Aim: to find the biaxial strain in the (100) plane at which the mean nearest-neighbour distance of Li2PdO2 (Immm) reaches 2.039 Å, within 0.003 Å. Method: RPBE calculations in SIESTA. No setting other than 0, +1, +2 and +3 % can be used in the runs.

An initial run at 0 % returns 2.006 Å. The current result is too low. It is known that stretching a crystal usually moves its atoms apart, so the search moves to +1 %, where the value is 2.023 Å.

On a linear estimate the target lies at about +1.9 %. Of the settings available, +2 % is nearest. It gives 2.041 Å. This meets the target of 2.039 Å within the tolerance, and the search stops here.